The pressure is varied until the calculated lattice parameter c of LaScO3 (P3m1) comes within 0.010 Å of 5.873 Å. All runs use PBE in VASP. Runs are restricted to the settings 0, 2, 4 and 8 GPa.

At 0 GPa, the first run yields 5.945 Å.
At this stage the result was too high. It is known that pressure usually shortens the lattice parameters. Accordingly, the search moved to 4 GPa, where the calculated value was 5.810 Å.
A straight line through the last two runs reaches the target at about 2.1 GPa. The nearest available setting, 2 GPa, gives 5.870 Å.
This result lies within the tolerance, and the search ended.